Calculations with PET-OMat-S in UPET are used to determine the share of Ga replaced by Sn at which the lattice parameter c of GaSb (I-4m2) equals 3.104 Å, within 0.001 Å. Runs can be performed at 0, 6.25, 12.5 and 25 %, and at no other setting.

At 0 %, the first run yields 3.088 Å. The first run used the extreme setting at one end of the available range, and its value was already too low. Only settings on one side of it could therefore raise the value, and the next run used 12.5 %, which gave 3.102 Å. The last change moved toward the target but fell short, so the next run is at 25 %, further in the same direction. It gives 3.104 Å. This lies within the tolerance of the target value, and the search ends here.